## Finding the pressure that gives SiC (wurtzite) the wanted band gap

Here we search for the pressure that gives SiC (wurtzite) a band gap of 2.05 eV, within 0.01 eV. Each run is a calculation with PBEsol in FLEUR MaX-R8.1. One practical point before we go on: calculations can be done only at 0, 5, 10 and 20 GPa.

For a start, we try 0 GPa, which gives 2.12 eV. Here is what we know so far: the first run used the end of the range, and its value is too high. The remaining settings all lie on one side of it. Trying 10 GPa next, we get 2.05 eV. We have hit the target of 2.05 eV closely enough, so no more runs are needed. In total the search took two runs.